## Screening of crystals of two elements by refractive index at 193 nm

The aim is to find, among 11 crystals of two elements, one with a refractive index at 193 nm of 2.31 within 0.01. Candidates are calculated one after the other with PBEsol in VASP 6.6.1.

For each candidate, the minimum direct gap from earlier calculations is given in the table.

\begin{tabular}{lrr}
\hline
candidate & structure & minimum direct gap (eV) \\
\hline
MgSe & rock salt & 2.5 \\
LiO & P4\_2/mnm & 3.5 \\
SiC & zinc blende & 4.4 \\
MgSe & zinc blende & 2.5 \\
PbO2 & rutile & 1.1 \\
ZnO & zinc blende & 0.6 \\
NaO & P4\_2/mnm & 2.3 \\
TiO2 & I4\_1/amd & 2.4 \\
BAs & zinc blende & 3.2 \\
TiO2 & Pbca & 2.3 \\
TeO2 & P4\_12\_12 & 2.9 \\
\hline
\end{tabular}

Earlier results for crystals of two elements show that those with a larger minimum direct gap mostly have a higher refractive index at 193 nm. This trend guides the choice of candidates.

The first candidate is ZnO, with a refractive index at 193 nm of 2.06.

The result falls short of the target. The next candidate therefore has a larger minimum direct gap: NaO (2.3 eV), which gives 1.71.

NaO does not follow the expected trend: its result moved away from the target. Other factors besides the minimum direct gap matter, and further candidates are calculated. Being below the target, this calls for a larger minimum direct gap. BAs, at 3.2 eV, gives 2.31.

The crystal matches the target value 2.31 within the tolerance, which ends the search.